**Finding the biaxial strain in the (0001) plane at which SnSe2 (CdI2 type) reaches a given mean nearest-neighbour distance**

The task is to determine at which biaxial strain in the (0001) plane the mean nearest-neighbour distance of SnSe2 (CdI2 type) comes to 2.7226 Å within 0.0020 Å. Each run is an LDA calculation in CP2K. We are restricted to the settings -1, 0, +1 and +2 %, and no other runs can be performed.

We begin at 0 % and obtain 2.6998 Å. So far the value is too low. Since stretching a crystal usually moves its atoms apart, the next setting should lie on the side that corrects this, and we therefore try +1 %, which gives 2.7112 Å.

If the last two results are joined by a straight line, the target falls at about +2.0 %. We calculate at +2 %, the available setting nearest to it, and get 2.7226 Å. The result lies within the tolerance, and the search for 2.7226 Å is complete after three runs.